For Ga3InAs4 (Amm2), we look for the share of Ga replaced by Al that brings the lattice parameter a to 4.1433 Å, allowing a tolerance of 0.0007 Å. Each run is a calculation with PET-OMat-S in UPET. The calculations are limited to a fixed set of settings, namely 0, 16.7, 50, 83.3 and 100 %, and no values in between are available.

We begin at 100 % and obtain 4.1309 Å.

The first run used a setting at one end of the available range, and its value came out too low. Only settings on one side remain, so the next run uses 50 %. It gives 4.1368 Å.

Since the change went the right way but not far enough, the next run is at 16.7 %. It gives 4.1432 Å.

That lies within the tolerance of the target, so the search ends here.